# Search among point defects in crystals that contain nitrogen for a target change in volume per atom

The question is which of 13 point defects in crystals that contain nitrogen has a change in volume per atom of 2.524 %, within 0.200 %. The change in volume per atom is calculated for one candidate at a time with PBEsol in the unnamed code.

Values of distance to the site's neighbours, known for each candidate from previous calculations, are summarised in the following table.

| candidate | crystal structure | defect | mean distance to neighbours (Å) |
|---|---|---|---|
| Hf3N4 | I-43d | Pt-doped, cell of 28 atoms | 2.32 |
| TaNbN2 | P-6m2 | V-doped, cell of 36 atoms | 2.15 |
| ScGa5N6 | R3 | P-doped, cell of 24 atoms | 2.25 |
| InN | zinc blende | P-doped, cell of 32 atoms | 2.44 |
| Hf2Ti3N5 | I4/mmm | C-doped, cell of 50 atoms | 2.13 |
| Sc2Al2InN5 | R3m | Ge-doped, cell of 40 atoms | 2.12 |
| Si3N4 | I-43d | 8.33% Al | 1.86 |
| Hf4Ti3N7 | R-3m | 4.76% P | 2.40 |
| Al2InN3 | Cm | O-doped, cell of 36 atoms | 2.02 |
| Hf3N2O3 | Cmcm | Ti-doped, cell of 32 atoms | 2.03 |
| TiN | rock salt | Li-doped, cell of 32 atoms | 2.11 |
| Mg2PN3 | Cmc2_1 | 6.25% Sb | 2.41 |
| ScAl2GaN4 | Pm | Hf-doped, +3% biaxial strain in the (010) plane, cell of 32 atoms | 2.07 |

The candidates were chosen with the help of a trend seen in earlier results for point defects in crystals that contain nitrogen: where the distance to the site's neighbours is larger, the change in volume per atom is mostly larger as well. Ge-doped Sc2Al2InN5 is calculated first, and its change in volume per atom comes out as -1.299 %. With the result below the target, Mg2PN3 with 6.25% Sb is calculated next, as its distance to the site's neighbours of 2.41 Å is larger. This yields 2.626 %. With this, the sought crystal is found, and no further candidates were calculated.